Among 12 films that contain cobalt, we want one whose net spin moment per atom is 1.00 μB, within 0.06 μB. The net spin moment per atom is calculated for each candidate in turn, with LDA in Quantum ESPRESSO. The geometries were taken as relaxed with PBEsol, a different method from the one used for these results.

For each candidate, the density of states near the Fermi level from earlier calculations is listed below.

```json
[
  {"candidate": "FeCoNi(0001)", "crystal structure": "–", "film": "12 Å, Fe at the surface", "DOS within 0.2 eV of the Fermi level (states/eV per atom)": 1.43},
  {"candidate": "AlCo2Ni(100)", "crystal structure": "I4/mmm", "film": "7.0 Å", "DOS within 0.2 eV of the Fermi level (states/eV per atom)": 1.35},
  {"candidate": "CaCo2As2(101)", "crystal structure": "–", "film": "7 Å, As at the surface", "DOS within 0.2 eV of the Fermi level (states/eV per atom)": 0.58},
  {"candidate": "FeCo(110)", "crystal structure": "CsCl type", "film": "9.9 Å", "DOS within 0.2 eV of the Fermi level (states/eV per atom)": 0.71},
  {"candidate": "Co2Ni(0001)", "crystal structure": "CdI2 type", "film": "6.0 Å", "DOS within 0.2 eV of the Fermi level (states/eV per atom)": 1.36},
  {"candidate": "Al2CoCu(110)", "crystal structure": "P4/mmm", "film": "10.1 Å", "DOS within 0.2 eV of the Fermi level (states/eV per atom)": 0.59},
  {"candidate": "AlCo(11-20)", "crystal structure": "R-3m", "film": "9.4 Å", "DOS within 0.2 eV of the Fermi level (states/eV per atom)": 1.05},
  {"candidate": "Co2Cu3(0001)", "crystal structure": "–", "film": "10 Å, Co at the surface", "DOS within 0.2 eV of the Fermi level (states/eV per atom)": 0.96},
  {"candidate": "CoNi2(0001)", "crystal structure": "CdI2 type", "film": "12.0 Å", "DOS within 0.2 eV of the Fermi level (states/eV per atom)": 1.31},
  {"candidate": "Ti2Co(101)", "crystal structure": "I4/mmm", "film": "11.3 Å", "DOS within 0.2 eV of the Fermi level (states/eV per atom)": 1.06},
  {"candidate": "CoNiPt(0001)", "crystal structure": "–", "film": "12 Å, Pt at the surface", "DOS within 0.2 eV of the Fermi level (states/eV per atom)": 1.14},
  {"candidate": "CoNiCu(0001)", "crystal structure": "–", "film": "12 Å, Cu at the surface", "DOS within 0.2 eV of the Fermi level (states/eV per atom)": 1.04}
]
```

Among films that contain cobalt, those with a higher density of states near the Fermi level mostly have a larger net spin moment per atom as well, judging by earlier results. That shapes which candidate we try.

1. First up is CoNiPt(0001), with a net spin moment per atom of 0.87 μB.
2. Too low. Next is CoNi2(0001), whose density of states near the Fermi level is higher at 1.31 states/eV per atom, and it gives 1.02 μB.

This crystal fits the requirement, which wraps up the search after two runs.